# The biaxial strain in the (100) plane at which Si3Ge (P2/m) reaches a target volume per atom

This section describes how I searched for the biaxial strain in the (100) plane at which the volume per atom of Si3Ge (P2/m) equals 20.12 Å³ within 0.04 Å³, with calculations at the Tersoff level in LAMMPS 22 Jul 2025. Only -2.4, -1.6, -0.8 and 0 % can be used as settings.

I started at 0 %, which gives 20.64 Å³. At this point the result was too high. It is known that stretching a crystal usually gives it more volume, so the next run used -0.8 % and gave 20.40 Å³. A straight line through the last two runs reaches the target at about -1.73 %. The nearest available setting is -1.6 %, which gives 20.15 Å³. This is within the tolerance of the target, so I stopped the search here.